# Which biaxial strain in the (110) plane gives the wanted maximum zone-centre phonon frequency without LO shift for Si2Sn (I-4m2)

I looked for the biaxial strain in the (110) plane at which Si2Sn (I-4m2) has a maximum zone-centre phonon frequency without LO shift of 437.79 cm⁻¹, within 0.60 cm⁻¹. The runs used r2SCAN in VASP 6.6.1. The calculations can only be done at -1.6, -0.8, 0, +0.8 and +1.6 %, so those are the values to pick from.

I began with a run at 0 %. It came out at 443.94 cm⁻¹.
The value was too high. With one point I didn't know the direction, so I tried +0.8 %. That gave 440.78 cm⁻¹.
From the last two runs, a linear estimate gives roughly +1.56 %. So I ran +1.6 %, the nearest setting. That gave 437.38 cm⁻¹.
This lies within the tolerance of the target. The search took three runs.